Calculations with PBE in VASP are used to search 14 crystals that contain samarium for one with a volume per atom of 16.29 Å³, within 0.90 Å³. Only one candidate is calculated at a time.

The mean atomic mass of each candidate is already known and is listed below.

```json
[
  {"candidate": "SmZn3I2", "structure": "Pmm2", "mean atomic mass (u)": 100.05},
  {"candidate": "SmBiH3", "structure": "P4/mmm", "mean atomic mass (u)": 72.47},
  {"candidate": "LiSm", "structure": "CsCl type", "mean atomic mass (u)": 78.65},
  {"candidate": "CsSm3", "structure": "Fm-3m", "mean atomic mass (u)": 146.00},
  {"candidate": "Sm3Ta", "structure": "Pm-3n", "mean atomic mass (u)": 158.01},
  {"candidate": "SmO2", "structure": "CdI2 type", "mean atomic mass (u)": 60.79},
  {"candidate": "SmZn3I2", "structure": "R-3m", "mean atomic mass (u)": 100.05},
  {"candidate": "SmInO", "structure": "P6_3mc", "mean atomic mass (u)": 93.73},
  {"candidate": "LiSm", "structure": "rock salt", "mean atomic mass (u)": 78.65},
  {"candidate": "SmNb", "structure": "P-3m1", "mean atomic mass (u)": 121.63},
  {"candidate": "SmW2", "structure": "fluorite", "mean atomic mass (u)": 172.68},
  {"candidate": "K2SmReO6", "structure": "Fm-3m", "mean atomic mass (u)": 51.08},
  {"candidate": "SmAl3Pd2", "structure": "P6/mmm", "mean atomic mass (u)": 74.02},
  {"candidate": "K2Sm", "structure": "P1", "mean atomic mass (u)": 76.19}
]
```

Earlier results for crystals that contain samarium show a tendency for a higher mean atomic mass to go with a larger volume per atom, and this tendency guides the search.

The search is begun with Sm3Ta, for which 28.52 Å³ is obtained.

As the result is too high, SmNb is taken next, its mean atomic mass of 121.63 u being lower. The calculation gives 25.63 Å³.

Since the result exceeds the target, the next candidate should have a lower mean atomic mass. SmInO is chosen (93.73 u), and 23.20 Å³ is obtained.

A value above the target calls for a crystal with a lower mean atomic mass. The choice falls on SmBiH3 (72.47 u), which yields 16.23 Å³.

This crystal meets the target within the tolerance, and no further candidates are examined after four runs.